We search 12 crystals of four elements for a basal-plane product of resistivity and mean free path of 10.05 ×10⁻¹⁶ Ω m² within 0.30 ×10⁻¹⁶ Ω m², computing one candidate at a time with PBEsol in the unnamed plane-wave code. The following table shows, for each candidate, the volume per atom that earlier calculations report.

| candidate | structure | volume per atom (Å³) |
|---|---|---|
| TiTaCN | P4/mmm | 10.2 |
| TaVMoC2 | R3m | 11.2 |
| CuAgIrRu | P4mm | 13.9 |
| Al3CoNiRu | P3m1 | 12.1 |
| Zr2TaC2N | P-3m1 | 11.8 |
| LaRh2B2C | I4/mmm | 12.7 |
| TaNbMoP3 | P-6 | 15.0 |
| InAu2SnSb | P3m1 | 23.9 |
| TaMoCN | P4/mmm | 10.4 |
| Al3NiRhIr | P4mm | 12.8 |
| ZrNbMoC2 | R3m | 13.0 |
| TiTaNbC3 | I4mm | 10.7 |

Past results for crystals of four elements guide the search. In these crystals a larger volume per atom mostly means a larger basal-plane product of resistivity and mean free path.

First you compute Al3CoNiRu and get 13.00 ×10⁻¹⁶ Ω m². That is too high, so the next candidate has a smaller volume per atom: TiTaCN, with 10.2 Å³. It gives 7.17 ×10⁻¹⁶ Ω m². From a linear estimate, the target sits at a volume per atom of about 11.1 Å³. TaVMoC2, with 11.2 Å³, is the nearest candidate left and gives 8.55 ×10⁻¹⁶ Ω m². That is too low, so the next candidate has a larger volume per atom: Zr2TaC2N, with 11.8 Å³. It gives 9.92 ×10⁻¹⁶ Ω m². That matches the target of 10.05 ×10⁻¹⁶ Ω m², and the search ends after four runs.